# Candidate search for a specified formation energy among crystals that contain iron

This search looked for a crystal among 11 crystals that contain iron whose formation energy was -0.31 eV/atom to within 0.03 eV/atom. Each candidate was calculated separately with PBE in GPAW 26.7.0.

The following values of mean nearest-neighbour distance, one per candidate, came from earlier calculations.

| candidate | mean nearest-neighbour distance (Å) |
|---|---|
| HfTaFe4 (P6_3mc) | 2.57 |
| Ta2FeO6 (P4_2/mnm) | 2.01 |
| MgFeCo2 (P4/mmm) | 2.49 |
| FeSi (NiAs type) | 2.37 |
| LiFe6P4 (P-6m2) | 2.29 |
| AlFe2Mo (I4/mmm) | 2.55 |
| MnFe4Co3 (Cmmm) | 2.47 |
| FeP (Pnma) | 2.24 |
| FeCoW4B4 (C2/m) | 2.10 |
| FePd (P4/mmm) | 2.69 |
| Fe3Pd (Cu3Au type) | 2.64 |

Candidates were picked using a trend seen in earlier results for crystals that contain iron, where those with a larger mean nearest-neighbour distance mostly showed a higher formation energy.

For the first candidate, Fe3Pd, the calculated formation energy was 0.07 eV/atom. The value was too high. The search moved to a smaller mean nearest-neighbour distance with AlFe2Mo (2.55 Å), which gave -0.20 eV/atom. The last two results, joined by a straight line, suggested a mean nearest-neighbour distance of about 2.51 Å. The next run was therefore for MgFeCo2, at 2.49 Å, and gave 0.04 eV/atom. MgFeCo2 went against the expected trend, moving the result away from the target. Since mean nearest-neighbour distance did not account for this alone, the search continued. Being too high, the value called for a crystal with a smaller mean nearest-neighbour distance. FeSi, at 2.37 Å, was chosen and gave -0.32 eV/atom. With a result within the tolerance around the target of -0.31 eV/atom, this crystal was taken as the match after four runs.